One by one, 11 crystals that contain aluminium are calculated with PBEsol in VASP, with the goal of finding a formation energy of −0.220 eV/atom within 0.040 eV/atom.

The known mean atomic mass of each candidate is shown below.

| candidate | structure | mean atomic mass (u) |
|---|---|---|
| AlIn4Sb2As3 | R3m | 95 |
| Sc2Al2GaInN6 | P1 | 34 |
| AlFe2Si | Heusler | 42 |
| Al2In5Sb2As5 | R3m | 89 |
| La2ScAlO6 | Fm-3m | 45 |
| TiAlW4 | Cmme | 135 |
| Li4Al4Si3Ge | P-43m | 24 |
| Al4CoNi2Pt | P4/mmm | 60 |
| AlBN2 | C2 | 16 |
| Al2CdSe4 | I-4 | 69 |
| AlGa6Sb3As4 | R3m | 79 |

The choice of candidates is guided by earlier results for crystals that contain aluminium, in which a higher mean atomic mass usually came with a higher formation energy. Starting with Al2CdSe4, we obtain a formation energy of −0.771 eV/atom. Since the value is too low, we move to a crystal with a higher mean atomic mass, namely Al2In5Sb2As5 at 89 u. Its result is −0.177 eV/atom. As the value is too high, the next candidate should have a lower mean atomic mass. For AlGa6Sb3As4, with 79 u, the calculation gives −0.216 eV/atom. The search thus ends with this crystal, which matches the target of −0.220 eV/atom within the tolerance. In total it took three runs.